# Finding the pressure at which CuBiSeO (P4/nmm) reaches a set maximum zone-centre phonon frequency without LO shift

Which pressure brings the maximum zone-centre phonon frequency without LO shift of CuBiSeO (P4/nmm) to 433.4 cm⁻¹, within 2.0 cm⁻¹? Calculations with PBEsol, done in VASP, settle this. The available settings are 0, 2.5, 5, 7.5 and 10 GPa. No other setting can be run.

The first run, at 0 GPa, gives 415.8 cm⁻¹. The value from the first run is too low. That run used an extreme setting, so only one direction is left. We take 5 GPa next. The result is 437.9 cm⁻¹.

The results at 0 GPa and 5 GPa bracket the target. So 2.5 GPa is next. Result: 427.8 cm⁻¹. No setting meets the tolerance. The neighbouring settings 2.5 GPa and 5 GPa give results on either side of 433.4 cm⁻¹. Neither is close enough. The closest is 5 GPa, with 437.9 cm⁻¹. A straight line between the two results reaches 433.4 cm⁻¹ at about 3.9 GPa.